# Finding the biaxial strain in the (0001) plane at which CaMgC2O6 (R-3) reaches a target maximum zone-centre phonon frequency without LO shift

We look for the biaxial strain in the (0001) plane at which CaMgC2O6 (R-3) has a maximum zone-centre phonon frequency without LO shift of 1456.5 cm⁻¹. A difference of 1.0 cm⁻¹ is allowed. The runs use PBEsol in VASP 6.6.1. We can only run the calculation at -3, -2, -1 and 0 %. No other settings are available.

The first setting is 0 %. It gives 1441.8 cm⁻¹. The first run used the setting at one end of the range, and its result was too low. Only settings on one side remain. The next run uses -1 % and gives 1449.0 cm⁻¹. A straight line through the last two runs reaches the target at about -2.0 %. The nearest available setting is -2 %. It gives 1455.9 cm⁻¹. The result lies within the tolerance of the target value. We stop.